Among 15 crystals that contain selenium, we look for a band gap of 1.80 eV, with a tolerance of 0.07 eV. The band gap is calculated with PBE+D3(BJ) in SIESTA 5.4.2, one crystal after another.

The table below lists the formation energy of each candidate, taken from earlier calculations.

| candidate | structure | formation energy (eV/atom) |
|---|---|---|
| GeAsSe | Pnna | −0.135 |
| Sb2Se3 | R-3m | −0.295 |
| Ga8TeSe6S | Cm | −0.570 |
| Hg7Se6S | Imm2 | −0.264 |
| MgZn3Se4 | Pmm2 | −0.724 |
| Mg6Te4SeS | C222 | −0.964 |
| ZnIn2Se4 | Aem2 | −0.562 |
| MgCdSeS | P3m1 | −0.990 |
| Al2SeS | P3m1 | −0.818 |
| Ga2In4Se5S | Cm | −0.550 |
| La4MgHgSe8 | I-4 | −1.691 |
| Bi2Se2ICl | Pmn2_1 | −0.764 |
| GaInSe2 | P-6m2 | −0.527 |
| Al3GaIn4Se4S4 | Pm | −0.649 |
| Mg2Zn2Te3Se | Pm | −0.565 |

For crystals that contain selenium, earlier results suggest that as the formation energy rises, the band gap tends to fall. That helps in choosing which candidate to try.

First we calculate Bi2Se2ICl and obtain 1.35 eV. Too low, so we pick a lower formation energy. For MgCdSeS, with −0.990 eV/atom, we get 1.84 eV. That meets the target: MgCdSeS, with 1.84 eV, found after two runs.